The biaxial strain in the (10-10) plane at which ZnGeN2 (R-3m) reaches a target maximum zone-centre phonon frequency without LO shift

The question here is which biaxial strain in the (10-10) plane sets the maximum zone-centre phonon frequency without LO shift of ZnGeN2 (R-3m) to 610.6 cm⁻¹, within 0.8 cm⁻¹, and we answer it with PET-OMAD-S calculations in UPET. Only the settings 0, +0.5, +1 and +1.5 % are open to calculation.

At 0 %, the first run yields 618.4 cm⁻¹. A first result above the target at the outermost setting leaves only one direction open. The search therefore turns to +1 % and finds 605.1 cm⁻¹. Drawing a straight line through the last two results, we expect the target at about +0.59 %. The nearest setting, +0.5 %, yields 611.1 cm⁻¹. The result meets the target within the tolerance, and the search stops after three runs.